The question addressed by these PBE calculations in GPAW 26.7.0 is at which biaxial strain in the (11-20) plane the mean nearest-neighbour distance of AlB3N4 (P3m1) equals 1.6112 Å, within a tolerance of 0.0020 Å. Only the settings -2, -1, 0, +1 and +2 % were available for the runs.

Starting from 0 %, the first result is 1.5895 Å. At this point the result is too low. It is known that stretching a crystal usually moves its atoms apart. This points the search toward +1 %, where the value is 1.6001 Å.

A straight line through the last two runs reaches the target at about +2.0 %. The nearest available setting is +2 %, which gives 1.6108 Å. The value is close enough to the target, and the search ends after three runs.